Runs with HSE06+D3 in VASP determine at which pressure the lattice parameter a of Se (R-3) comes to 11.0110 Å, within 0.0300 Å. The available settings are limited to 0, 2, 4, 6 and 8 GPa.

First run at 0 GPa: 11.2901 Å.
The current value is too high. It is known that pressure usually shortens the lattice parameters. The next setting is therefore 4 GPa, giving 10.8672 Å.
Taking the last two runs as a straight line, the target falls at about 2.6 GPa. The closest setting available, 2 GPa, yields 11.0192 Å.
That is close enough to the target, so the search stops here.